Search among crystals of space group Cm that contain sulfur for a set band gap

The search covers 10 crystals of space group Cm that contain sulfur, and ends when a candidate with a band gap of 1.210 eV, within 0.040 eV, is found. Each PBE+D3(BJ) calculation is done in Quantum ESPRESSO 7.5. For reference, the table below lists the formation energy of every candidate from previous calculations.

| candidate | formation energy (eV/atom) |
|---|---|
| GaAuSeS | −0.1161 |
| Al2GaSe2S | −0.6937 |
| In4Te2SeS | −0.3758 |
| Sb4SeS5 | −0.3329 |
| Bi3Sb3Te6Se2S | −0.2489 |
| AlGaInSe2S | −0.6300 |
| GaInSeS | −0.5550 |
| In3Se2S | −0.5168 |
| Sn5Se7S3 | −0.4114 |
| Bi3Sb3Te6SeS2 | −0.2591 |

Candidates are picked using a trend seen in earlier results for crystals of space group Cm that contain sulfur, where a higher formation energy mostly goes with a smaller band gap.

Bi3Sb3Te6SeS2 is tried first and gives 0.165 eV. Too low, so Al2GaSe2S is chosen next for its lower formation energy of −0.6937 eV/atom. Its result is 1.222 eV. This crystal is therefore the one that was looked for, and no further candidates need checking.